To find which of 12 crystals of two elements reaches a minimum direct gap of 3.726 eV within 0.200 eV, the minimum direct gap is calculated for one candidate after another with LDA in CP2K.

Previously calculated formation energy for each candidate:

```json
[
  {"candidate": "InF3", "structure": "ReO3 type", "formation energy (eV/atom)": -2.5750},
  {"candidate": "Si5Ge", "structure": "C2/m", "formation energy (eV/atom)": 0.0175},
  {"candidate": "ZnO", "structure": "wurtzite", "formation energy (eV/atom)": -1.6441},
  {"candidate": "NaCl", "structure": "Cmcm", "formation energy (eV/atom)": -1.9416},
  {"candidate": "Si3Ge", "structure": "P2/m", "formation energy (eV/atom)": 0.0099},
  {"candidate": "Si9Ge", "structure": "I-4", "formation energy (eV/atom)": 0.0031},
  {"candidate": "ZnS", "structure": "wurtzite", "formation energy (eV/atom)": -0.9419},
  {"candidate": "SnC7", "structure": "P-43m", "formation energy (eV/atom)": 1.2682},
  {"candidate": "Al2O3", "structure": "R3m", "formation energy (eV/atom)": -3.2817},
  {"candidate": "SiGe2", "structure": "P-3m1", "formation energy (eV/atom)": 0.0107},
  {"candidate": "ZrO2", "structure": "P2_1/c", "formation energy (eV/atom)": -3.8388},
  {"candidate": "MoTe2", "structure": "R3m", "formation energy (eV/atom)": -0.2089}
]
```

Earlier results for crystals of two elements show that those with a higher formation energy mostly have a smaller minimum direct gap. This guides the choice. First calculated: ZnO, at 0.731 eV. To bring the value up, ZrO2 is taken next, with a lower formation energy of −3.8388 eV/atom. It gives 3.618 eV. This crystal meets the criterion, so no further candidates are checked.